Using PBEsol in VASP, I searched for the thickness of a film with (001) faces at which TiO2 (Pnma) has a mean nearest-neighbour distance of 1.834 Å, within 0.001 Å. My runs can be set up at 4.5, 9, 13.5 and 18.1 Å and nowhere else.

I started at 9 Å, which gives 1.841 Å. This is above the target. To learn which way to go, I made a second run at 18.1 Å and obtained 1.832 Å. The target lies between the results at 9 Å and 18.1 Å, so I ran 13.5 Å, which lies between them. It gives 1.834 Å. This is within the tolerance, so I ended the search here.

For reference, I give every run in the table below, in the order of calculation.

```json
[
  {"thickness (Å)": 9, "mean nearest-neighbour distance (Å)": 1.841},
  {"thickness (Å)": 18.1, "mean nearest-neighbour distance (Å)": 1.832},
  {"thickness (Å)": 13.5, "mean nearest-neighbour distance (Å)": 1.834}
]
```